## Which of the films that contain phosphorus has the electron affinity we are after?

In this example we search 13 films that contain phosphorus for one with an electron affinity of 3.744 eV, within 0.060 eV. Each candidate's electron affinity is calculated in turn with PBE in VASP 6.6.1.

Earlier calculations provide the following values of the band gap for the candidates.

<table>
<tr><th>candidate</th><th>crystal structure</th><th>film</th><th>band gap (eV)</th></tr>
<tr><td>BaCd2P2(10-11)</td><td>P-3m1</td><td>3.4 Å</td><td>1.2</td></tr>
<tr><td>Al6Sb2AsP3(100)</td><td>C2</td><td>6.1 Å</td><td>0.4</td></tr>
<tr><td>GaIn2As2P(100)</td><td>I-4m2</td><td>6.3 Å</td><td>0.5</td></tr>
<tr><td>Ga4SbAs2P(010)</td><td>Cm</td><td>6.2 Å</td><td>0.3</td></tr>
<tr><td>Al2Ga3P5(100)</td><td>I-4m2</td><td>3.9 Å</td><td>2.0</td></tr>
<tr><td>GaP(11-20)</td><td>wurtzite</td><td>11.6 Å</td><td>1.5</td></tr>
<tr><td>AlGaSbP(11-20)</td><td>R3m</td><td>4.2 Å</td><td>1.7</td></tr>
<tr><td>AlGaIn2P4(11-20)</td><td>P3m1</td><td>6.1 Å</td><td>1.2</td></tr>
<tr><td>Lu2Sc2BiSb2P(11-20)</td><td>–</td><td>9 Å, P at the surface</td><td>0.2</td></tr>
<tr><td>CaGa2P2(11-20)</td><td>P6_3/mmc</td><td>3.9 Å</td><td>0.7</td></tr>
<tr><td>AlIn4As2P3(11-20)</td><td>R3m</td><td>4.2 Å</td><td>1.8</td></tr>
<tr><td>Al2GaP3(11-20)</td><td>P3m1</td><td>7.8 Å</td><td>1.4</td></tr>
<tr><td>TaPO(010)</td><td>P2_1/c</td><td>5.7 Å</td><td>0.2</td></tr>
</table>

We can use earlier results for films that contain phosphorus here: those with a larger band gap mostly have a smaller electron affinity, so this guides the choice.

We begin with AlIn4As2P3(11-20), which gives an electron affinity of 3.586 eV. We are below the target, so we go to GaP(11-20), whose band gap is smaller at 1.5 eV. This gives 3.889 eV. Fitting a straight line to the last two results, we expect the target near a band gap of 1.6 eV. We try AlGaSbP(11-20), the nearest remaining candidate at 1.7 eV, and get 3.710 eV. This lies within the tolerance, so we have found our crystal after three runs.